To find the strain along [001] under uniaxial stress at which MgS (rock salt) has a mean nearest-neighbour distance of 2.576 Å (within 0.002 Å), I did a series of PBEsol runs with VASP 6.6.1. The calculations can only be run at -1.5, -1, -0.5 and 0 %.

Starting at 0 %, I obtained 2.589 Å. Because stretching a crystal usually moves its atoms apart, a value that is too high tells you which side of the range to search. I therefore went to -0.5 % and got 2.576 Å. That falls within the tolerance, so no further runs were needed.